Here we're looking for the strain along [001] under uniaxial stress that gives FeCo2Pt (Cm) a uniaxial stress of 2.0 GPa, within 0.4 GPa. The calculations are done with SevenNet-l3i5 in SevenNet. The runs are limited to -1.5, -0.75, +0.75 and +1.5 %, with nothing in between.

We start at +1.5 % and get 4.0 GPa. So far the result is too high. The physics helps here: more stretching needs more tensile stress. Following that, we pick -0.75 %, which comes out at -2.2 GPa. A straight line through the last two runs hits the target at about +0.77 %. The nearest setting we can use is +0.75 %, which gives 2.1 GPa. This result meets the target within the tolerance, and with three runs made, we're finished.